Selecting by minimum direct gap among crystals of space group P-3m1 that contain selenium

The task is to identify, from 8 crystals of space group P-3m1 that contain selenium, a crystal whose minimum direct gap equals 2.8 eV within 0.1 eV. I proceed candidate by candidate, calculating the minimum direct gap with WC in GPAW. The candidates and their known mean atomic masses are as follows.

| candidate | mean atomic mass (u) |
|---|---|
| SrAg2Se2 | 92.26 |
| Sr3SeO2 | 62.30 |
| Ca2MgSe3 | 56.90 |
| Sr3SeS2 | 67.66 |
| Ca3SeS2 | 43.89 |
| Ba3SeS2 | 92.51 |
| Lu2SeO2 | 92.18 |
| La2SeO2 | 77.76 |

In earlier results for crystals of space group P-3m1 that contain selenium, the mean atomic mass and the minimum direct gap have mostly moved in opposite directions, a higher mean atomic mass going with a smaller minimum direct gap. I follow this trend in picking the next candidate. For Sr3SeS2, the first candidate, I obtain 2.6 eV. Since the value falls short of the target, the next candidate should have a lower mean atomic mass. I chose Sr3SeO2 (62.30 u) and obtained 1.8 eV. With Sr3SeO2 the value went the wrong way, against the expected tendency. Clearly the mean atomic mass does not settle the matter alone, and the search goes on. As the value is too low, I went on to Ca3SeS2, whose mean atomic mass of 43.89 u is lower. The calculation gives 2.8 eV. That matches the target of 2.8 eV, and the search among the crystals is complete.